**The volume per atom of Ta3ReS8 (P-6m2) as a function of biaxial strain in the (0001) plane: locating a target value**

At what biaxial strain in the (0001) plane does the volume per atom of Ta3ReS8 (P-6m2) reach 20.223 Å³, to within 0.100 Å³? We answer this with rev-vdW-DF2 calculations in Quantum ESPRESSO. Calculations are available only at 0, +1.5, +3 and +4.5 %, so the answer has to be one of these settings.

A first calculation at 0 % yields 18.989 Å³. Because stretching a crystal usually gives it more volume and the current value is too low, the search moves to +3 %. The result there is 20.030 Å³. Still short of the target, we push on to +4.5 %, where the result is 20.538 Å³. So the search ends without a match. Between +3 % and +4.5 % the result passes through 20.223 Å³, but neither setting lands within the tolerance. The nearer is +3 % (20.030 Å³). Interpolating linearly, the target would be met at about +3.6 %.

The complete sequence of runs is set out in the following table.

| strain (%) | volume per atom (Å³) |
|---|---|
| 0 | 18.989 |
| 3 | 20.030 |
| 4.5 | 20.538 |